**Finding the biaxial strain in the (010) plane that gives MgSiO3 (Pbcn) the wanted mean nearest-neighbour distance**

At which biaxial strain in the (010) plane does the mean nearest-neighbour distance of MgSiO3 (Pbcn) reach 1.6870 Å, within 0.0007 Å? To answer this, we ran LDA calculations in VASP. Keep in mind that results exist only at -4.5, -3, -1.5 and 0 %.

A first calculation at −1.5 % comes out at 1.6885 Å.

So far the result is too high. We know that stretching a crystal usually moves its atoms apart, so the search moves to −3 %. That run gives 1.6851 Å. No setting hits the target of 1.6870 Å. The results for −3 % and −1.5 %, which are neighbours, lie on either side of it, but neither is within the tolerance. The closer of the two is −1.5 %, with 1.6885 Å. A straight line between the two results reaches the target at about −2.2 %.